An effective hole mass of 1.257 mₑ, to within 0.050 mₑ, is sought among 10 crystals of four elements. Each candidate in turn is calculated with PBEsol in the unnamed code. For each candidate, the minimum direct gap is already known from previous calculations and is tabulated below.

```
candidate   structure  minimum direct gap (eV)
KLiNb2O6          R3m                      2.5
La2MgHfO6         R-3                      4.4
Ta2ZnCdO7        Imma                      2.1
AlGa2InO6       P-3m1                      2.2
Al4CdAs4Te        R3m                      0.7
Bi2SeCl2O       P-4m2                      1.4
BaHfSn2O7        Imma                      2.2
ZnAg2SiSe4        I-4                      0.8
ScAlBi2O6       P-6m2                      1.5
Mg4CdSe2S3        R3m                      2.1
```

Earlier results for crystals of four elements show that those with a larger minimum direct gap mostly have a larger effective hole mass. This trend, which holds for crystals of four elements, guides the choice of candidates.

1. The first candidate is KLiNb2O6, with an effective hole mass of 1.575 mₑ.
2. The result is above the target, which points to a crystal with a smaller minimum direct gap. Ta2ZnCdO7, whose minimum direct gap is 2.1 eV, gives 1.270 mₑ.

This crystal matches the target within the tolerance and is the one sought.